Here 11 crystals that contain lead are searched for a band gap of 1.249 eV, within 0.100 eV. PBE0 runs in VASP take them one after another. These calculations used structures already relaxed with PBEsol.

Already at hand is the mean atomic mass of every candidate:

| candidate | structure | mean atomic mass (u) |
|---|---|---|
| MgPbSeS | R3m | 86 |
| TiSnPb2O6 | Amm2 | 68 |
| K8SnPbI12 | P2/m | 98 |
| Pb2TeSe | Cm | 155 |
| Pb4SeS3 | R-3m | 125 |
| CsPbCl3 | I4/mcm | 89 |
| Hf2TiPb3O9 | P3m1 | 78 |
| PbClF | P4/nmm | 87 |
| MgPb2SeS2 | P-3m1 | 97 |
| TiSnPb2O6 | Fm-3m | 68 |
| NbPb2SbO6 | Amm2 | 73 |

Earlier results for crystals that contain lead show that a higher mean atomic mass mostly goes with a smaller band gap. This guides the choice. First up: MgPb2SeS2. Result: 1.362 eV. Above target, so Pb4SeS3 is chosen for its higher mean atomic mass of 125 u. It yields 1.245 eV. The search ends here, after two runs. This crystal is the one sought.